## Setting the biaxial strain in the (0001) plane to match a wanted band gap for Ge3Sn3N8 (R3)

This search looks for the biaxial strain in the (0001) plane that brings the band gap of Ge3Sn3N8 (R3) to 1.918 eV within 0.010 eV, using GPAW with HSE06@PBE. We started from structures that had been relaxed with PBEsol. Only the following settings are available for runs: -2.4, -1.6, -0.8 and 0 %.

At 0 %, the first calculation comes out at 1.840 eV. With the first run at the end of the range already too low, every remaining candidate lies on one side. The workflow picks -1.6 % and obtains 2.002 eV. A straight line through the last two runs reaches the target at about -0.77 %. The nearest available setting is -0.8 %, which gives 1.925 eV. This meets the target within the tolerance. The search took three runs in total.

The table below lists every run described above, in the order they were carried out.

| strain (%) | band gap (eV) |
|---|---|
| 0 | 1.840 |
| -1.6 | 2.002 |
| -0.8 | 1.925 |